The aim here is to find the share of S replaced by P that gives YS (rock salt) a lattice parameter a of 5.4126 Å, within 0.0070 Å. I ran the calculations with LDA in GPAW 26.7.0. The available settings are 0, 25, 50, 75 and 100 %. No runs are possible between or beyond these values.

The search began at 50 %, with a result of 5.4832 Å. The value is too high, and one run alone does not show the direction. A second run at 0 % gave 5.4092 Å. Since this lies within the tolerance, no further runs were needed. The search took two runs in total.